This search looked for a crystal among 12 crystals that contain silicon whose effective electron mass came to 0.35 mₑ within 0.02 mₑ, calculating each candidate in turn with MS2 in VASP. The crystal structures had been relaxed beforehand with PBEsol.

Values of the minimum direct gap, taken from earlier calculations, were available for all candidates and are listed below.

| candidate | minimum direct gap (eV) |
|---|---|
| HfZn2SiO6 (R3) | 3.87 |
| MgAg2SiS4 (I-4) | 2.36 |
| SiO2 (P3_121) | 6.49 |
| TiSiSn2O8 (P3m1) | 3.41 |
| Si3GeO8 (C2/m) | 4.47 |
| SnSiO4 (P2) | 3.11 |
| Si3SnO8 (C2) | 3.92 |
| Si3CO8 (C2) | 6.38 |
| TiSiC2 (P3m1) | 1.29 |
| SnSiO4 (C2) | 3.38 |
| HfSi3C4 (P-4m2) | 1.19 |
| MgAg2SiO4 (I-4) | 1.05 |

Since earlier results for crystals that contain silicon had mostly paired a larger minimum direct gap with a larger effective electron mass, this relation was used to pick the next candidate.

Si3GeO8 was calculated first and gave 0.43 mₑ. The result exceeded the target, and TiSiSn2O8, whose minimum direct gap was 3.41 eV, was chosen for its smaller minimum direct gap. It gave 0.78 mₑ. TiSiSn2O8 did not follow the expected trend. Its result lay further from the target, showing that more than the minimum direct gap mattered, and the search continued from there. Since the value was above the target, the search moved to a smaller minimum direct gap with MgAg2SiO4, at 1.05 eV, which gave 0.35 mₑ. This crystal met the tolerance, and the search stopped after three runs.